For MgCu2SiS4 (I-42m), the question is which biaxial strain in the (001) plane yields a birefringence of 0.0731, within 0.0020. The answer is sought through r2SCAN calculations performed with the unnamed plane-wave code. The admissible settings are limited to 0, +0.75, +1.5 and +2.25 %.

The first run, at 0 %, gives 0.0887. An extreme setting was used for the first run, and the resulting value exceeded the target. The remaining settings all lie on one side of it. Of these, +0.75 % came next and gave 0.0728.

With 0.0728 at +0.75 %, the requirement is satisfied. In all, two runs were made. By interpolation, a value of precisely 0.0731 corresponds to roughly +0.736 %.